Adjusting thickness of a hydrogen-capped film with (001) faces to reach a set electron affinity for SiGe (Pmma)

Calculations with LDA in GPAW 26.7.0 are used to find the thickness of a hydrogen-capped film with (001) faces at which the electron affinity of SiGe (Pmma) equals 3.89 eV to within 0.03 eV. The available settings are limited to 5.5, 11, 16.5 and 22 Å, and no runs are possible in between.

The first run, at 5.5 Å, gives 3.55 eV. With 16.5 Å, the next run gives 4.01 eV. This follows from the first run, which used the outermost setting and returned a value that was too low, so only one side of the range was left to search. Since the target falls between the values at 5.5 Å and 16.5 Å, 11 Å is run next. Result: 3.87 eV. This agrees with the target within tolerance, which ends the search.